Tuning the mean nearest-neighbour distance of Ga (Cmce) through the pressure

Our question concerns Ga (Cmce): what pressure brings its mean nearest-neighbour distance to 2.4274 Å, give or take 0.0050 Å? To find out, we run PET-OMat-S calculations in UPET. The calculations in this exercise can only be run at the following settings: 0, 2, 4 and 8 GPa.

At 0 GPa, where we start, the calculation gives 2.5300 Å.

Since the value is too high and pressure usually brings the atoms closer together, there is no need to test settings on the other side. The next run, at 4 GPa, produces 2.4687 Å.

A straight line through the last two runs reaches the target at about 6.7 GPa. The nearest available setting is 8 GPa, and it gives 2.4273 Å.

This result is within the tolerance, which completes the search.